**The uniaxial stress of Sc3AlInN5 (R3m) as a function of the strain along [1-100] under uniaxial stress**

The aim of this part is to find the strain along [1-100] under uniaxial stress at which the uniaxial stress of Sc3AlInN5 (R3m) reaches 2.5 GPa, to within 0.6 GPa, using PET-OMat-S calculations in UPET. Only the settings -2, -1, +1 and +2 % were available for the runs.

The first run, at -1 %, gives -3.2 GPa. Physics gives a clear hint here: more stretching needs more tensile stress. With the value too low, the next setting to try was +2 %, and it produced 5.6 GPa. A straight line through the last two runs reaches the target at about +0.9 %, so the next run was made at the nearest available setting, +1 %, which gives 2.9 GPa. This value is sufficiently close to the target, and so no further runs were needed.